## On the strain along [001] under uniaxial stress required for a given density of TaNbSi2 (Pmm2)

Calculations with PBEsol, performed in Quantum ESPRESSO, are used to determine the strain along [001] under uniaxial stress at which TaNbSi2 (Pmm2) attains a density of 8.85 g/cm³, to within 0.01 g/cm³. The set of settings at which calculations were possible is limited to -3, -2, -1 and 0 %.

The search begins at 0 %, where the value obtained is 8.76 g/cm³. The value obtained so far is too low. Since stretching a crystal usually lowers its density, the next run uses -1 %, which gives 8.80 g/cm³.

A linear estimate from the last two runs places the target near -2.2 %. The closest setting that can be used is -2 %, and there the value is 8.85 g/cm³. Since this agrees with the target of 8.85 g/cm³ to within the tolerance, the search concludes after three runs.